The question is which of 10 crystals of space group P2_1 has a density of 9.169 g/cm³, within 0.200 g/cm³. The density is calculated with PBEsol in GPAW 26.7.0, for one candidate at a time.

The candidates and their known values of mean atomic mass are shown below.

| candidate | mean atomic mass (u) |
|---|---|
| Al2NiPt | 76.93 |
| CoReGe2 | 97.60 |
| FeMoSi2 | 51.99 |
| YNbO4 | 40.97 |
| CoNiSiGe | 54.59 |
| Cs2HgCl4 | 86.89 |
| CoPdSi2 | 55.38 |
| InNi2Sb | 88.49 |
| CuAgPdSn | 99.14 |
| InCo2P | 65.91 |

The choice is guided by earlier results. For crystals of space group P2_1, those with a higher mean atomic mass mostly show a higher density.

InCo2P is the first candidate. Its density is 8.109 g/cm³.

Since this is too low, Cs2HgCl4 is chosen next. Its mean atomic mass, 86.89 u, is higher. It gives 4.071 g/cm³.

This is further from the target than before, although the rule of thumb said otherwise. The case of Cs2HgCl4 shows that the mean atomic mass is not all that counts. The search goes on. As the result lay below the target, CuAgPdSn was taken next for its higher mean atomic mass of 99.14 u, and it gave 10.362 g/cm³.

A linear estimate from the last two results places the target near a mean atomic mass of 96.82 u. The closest remaining candidate is CoReGe2 (97.60 u). It gives 11.985 g/cm³.

The value for CoReGe2 does not follow the rule of thumb. It moved away from the target. Other factors besides the mean atomic mass matter. The search continues. Since the result is too high, the next candidate has a lower mean atomic mass. InNi2Sb, with 88.49 u, gives 9.149 g/cm³.

This crystal is the one sought. The search took five runs.